Target for Ru (hcp): a lattice parameter c of 4.232 Å, within 0.002 Å. I vary the pressure and calculate each setting with PET-OMAD-S in UPET. My calculations are restricted to 0, 3, 6 and 9 GPa, so the answer has to come from those runs.

The first setting I try is 0 GPa. Result: 4.244 Å.

The last result is too high, and pressure usually shortens the lattice parameters. I therefore chose 3 GPa as the next setting. Result: 4.233 Å.

The result matches the target of 4.232 Å closely enough, so I end the search.